The question is at which pressure the minimum optical phonon frequency of AlBP2 (P-4m2) reaches 129 cm⁻¹, within 2 cm⁻¹. Calculations with PBEsol in GPAW answer it. Calculations can be performed at 0, 5, 10, 15 and 20 GPa and at no other setting.

The search starts at 15 GPa. The result is 134 cm⁻¹. This is above the target. A second point is needed to see the trend. It is taken at 10 GPa and gives 152 cm⁻¹.

The last change made things worse. The next setting, 20 GPa, lies in the opposite direction. It gives 123 cm⁻¹. The settings 15 GPa and 20 GPa are neighbours in the range. The target of 129 cm⁻¹ lies between their results. Neither result is within the tolerance. The closer one is 15 GPa, with 134 cm⁻¹. A straight line between the two results reaches the target at about 17.3 GPa.